The task is to determine the biaxial strain in the (110) plane at which the density of Fe2CoAu (P4/mmm) reaches 11.77 g/cm³, within 0.03 g/cm³. This is addressed by calculations with PBE in GPAW. Calculations are available only at the following settings: -4.5, -3, -1.5 and 0 %.

The search begins at 0 %, which gives 11.32 g/cm³. With the result too low, the next setting is chosen on the side indicated by physics: stretching a crystal usually lowers its density. The run at -1.5 % returns 11.54 g/cm³. From a straight line through the previous two points, the target should be reached at roughly -3.1 %. The next run, at -3 %, gives 11.77 g/cm³. The result is close enough to the target, and the search stops after three runs.